## Search of crystals that contain manganese for a set value of net spin moment per atom

The aim is to find which of 13 crystals that contain manganese has a net spin moment per atom of 0.84 μB, to within 0.06 μB. The net spin moment per atom is calculated with LDA in SIESTA, one candidate at a time. The geometries were taken from an earlier relaxation with PBEsol.

Earlier calculations provide the density of states near the Fermi level of every candidate, as listed in the following table.

| candidate | DOS within 0.2 eV of the Fermi level (states/eV per atom) |
|---|---|
| MnFe4 (Fmmm) | 1.1 |
| MnAl2Ni3 (P4/mmm) | 0.6 |
| MnCoB2 (I-4m2) | 0.7 |
| MnFePt6 (P4/mmm) | 0.9 |
| MnSi (P2_13) | 0.8 |
| Ca2MnNiO6 (P4/mmm) | 0.8 |
| MnCoS2 (R-3m) | 0.8 |
| MnCrSi2 (Pmn2_1) | 0.8 |
| MnFe2Co3Ni2 (Pmmm) | 1.3 |
| MnAlGe (P4/nmm) | 0.6 |
| MnFe3 (R-3m) | 1.2 |
| Mn3Zn5Ag2 (P4/mmm) | 0.5 |
| MnGe (P2_13) | 0.9 |

In earlier results for crystals that contain manganese, a larger net spin moment per atom was mostly found where the density of states near the Fermi level was higher. This relation, limited to crystals that contain manganese, is used to select candidates. Beginning with MnAl2Ni3, the result is 0.69 μB. The result is below the target, which points to a crystal with a higher density of states near the Fermi level. MnSi, whose density of states near the Fermi level is 0.8 states/eV per atom, gives 0.40 μB. The value for MnSi departs from the target, contrary to expectation from its density of states near the Fermi level. Other factors play a part, and the search proceeds. Since the result falls short of the target, MnGe is chosen next for its higher density of states near the Fermi level of 0.9 states/eV per atom. Its value is 0.86 μB. This crystal matches the target within the tolerance and is the one sought.